**Looking for a target density of states near the Fermi level among crystals with the Heusler structure**

Take 10 crystals with the Heusler structure. We're looking for a density of states near the Fermi level of 0.27 states/eV per atom, to within 0.02 states/eV per atom. We compute one candidate at a time, with WC in SIESTA. First, the volume per atom of each candidate. These come from earlier calculations.

```
candidate  volume per atom (Å³)
Mg2CdAg                   19.02
AuPd2Ge                   15.64
Mg2PdPt                   15.64
ZrInCu2                   16.04
AlNi2W                    12.64
MnTlNi2                   13.74
CoCu2Sn                   13.35
LiAl2Pd                   14.06
Cu2PdSn                   14.61
MgNi2Sn                   14.35
```

For crystals with the Heusler structure, a larger volume per atom mostly goes with a lower density of states near the Fermi level. That is what earlier results show. So it guides our choice. Start with Mg2PdPt. It comes out at 0.36 states/eV per atom. Too high. So next we want a larger volume per atom. That's ZrInCu2, at 16.04 Å³. It gives 0.33 states/eV per atom. The value is too high, so we move to a larger volume per atom. We take Mg2CdAg (19.02 Å³) and get 0.27 states/eV per atom. That is close enough to 0.27 states/eV per atom. We are done after three runs.